The question here is at which biaxial strain in the (001) plane the mean nearest-neighbour distance of Ge2SiN4 (P2_1/m) reaches 1.779 Å, within 0.002 Å. We answer it with SevenNet-0 calculations in SevenNet. The settings available for a run are -3, -1.5, 0, +1.5 and +3 %, and nothing in between.

To begin, we calculate at 0 %. The result is 1.787 Å. Running −1.5 % next gives 1.778 Å. This setting was chosen because the value was too high and stretching a crystal usually moves its atoms apart. That is close enough to 1.779 Å, and the search ends after two runs. Interpolated between runs, the setting for exactly 1.779 Å comes to about −1.33 %.